We asked at which pressure the minimum direct gap of LiH (rock salt) reaches 3.41 eV, to within 0.02 eV, and answered this with r2SCAN+D3(BJ) calculations in GPAW 26.7.0. The setting can take only the values 0, 5, 10 and 20 GPa, and no other values were available for the calculations.

Starting at 0 GPa, we obtain 3.60 eV. Because the first run was made at an extreme setting and its value came out too high, the search can move in one direction only. With 5 GPa, the result is 3.49 eV. A straight line through the last two runs reaches the target at about 8.6 GPa. The nearest available setting is 10 GPa, which gives 3.40 eV. With this, the target of 3.41 eV is met within the tolerance, and the search is finished after three runs.